Searching crystals that contain copper for a target quasiparticle mass enhancement

I ask which of 12 crystals that contain copper has a quasiparticle mass enhancement of 1.1, within 0.1, and calculate the quasiparticle mass enhancement one candidate at a time with PBEsol+DMFT in w2dynamics. The geometries come from an earlier relaxation with PBEsol, not from the method used for the properties. The calculations assume a paramagnet at 600 K. I start from the maximum lasting d-shell moment values of the candidates, known from earlier calculations and collected in the following table.

| candidate | structure | max. lasting moment of a d shell (μB) |
|---|---|---|
| AlNiCuIr | Pmmm | 0.1 |
| LaCuO3 | cubic perovskite | 0.1 |
| CoCu5 | C2/m | 1.1 |
| Co3Cu5 | P2/m | 1.1 |
| Nd2CuO4 | I4/mmm | 0.2 |
| SmCuO3 | cubic perovskite | 0.1 |
| BaCu3O4 | Cmmm | 0.4 |
| Co3Ni4Cu | P2/m | 1.1 |
| ZnCu3S4 | P-43m | 0.0 |
| NiCu | WC type | 0.3 |
| Y2CuO4 | I4/mmm | 0.2 |
| AlGaCo2Cu2Ru2 | P4mm | 0.6 |

I guide the selection by a trend seen in earlier results for crystals that contain copper: a larger maximum lasting d-shell moment mostly comes with a larger quasiparticle mass enhancement. A first calculation for AlGaCo2Cu2Ru2 yields 1.6. Too high. A crystal with a smaller maximum lasting d-shell moment comes next, namely NiCu at 0.3 μB, which gives 2.0. NiCu does not follow the rule of thumb, indicating that factors other than the maximum lasting d-shell moment also count. Since the value is too high, the next candidate should have a smaller maximum lasting d-shell moment. I take ZnCu3S4 (0.0 μB), which yields 1.0. The value agrees with 1.1 within the tolerance, so this crystal is the answer to the search.